**WSi2 (I4/mmm): finding the biaxial strain in the (110) plane that gives the wanted mean nearest-neighbour distance**

To find the biaxial strain in the (110) plane at which the mean nearest-neighbour distance of WSi2 (I4/mmm) comes to 2.5626 Å (within 0.0070 Å), I ran HSE12s calculations in the unnamed plane-wave code. Settings other than -3, -1.5, 0, +1.5 and +3 % could not be run, so only those values are covered.

The first run, at 0 %, gives 2.5758 Å. Given that stretching a crystal usually moves its atoms apart and that the result is too high, −1.5 % is next. That run returned 2.5423 Å. The search ends without a match. Results for −1.5 % and 0 % bracket 2.5626 Å, yet both miss the tolerance. Of the two, 0 % is closer (2.5758 Å). A linear estimate puts the target at about −0.6 %.